# Biaxial strain in the (11-20) plane required for a target volume per atom in SiO2 (P6_222)

For SiO2 (P6_222), runs with LDA in CP2K were used to locate the biaxial strain in the (11-20) plane that gives a volume per atom of 13.496 Å³ ± 0.020 Å³. Results exist for the settings 0, +1, +2 and +3 % only. Intermediate settings were not computed.

A first calculation at 0 % gives 13.382 Å³. As stretching a crystal usually gives it more volume, and the value obtained so far was too low, the search continued with +2 %. The result was 13.624 Å³. On a straight line through the last two results, the target lies at approximately +0.9 %. At +1 %, the closest available setting, the value is 13.504 Å³. This is within the tolerance, and the search ends here.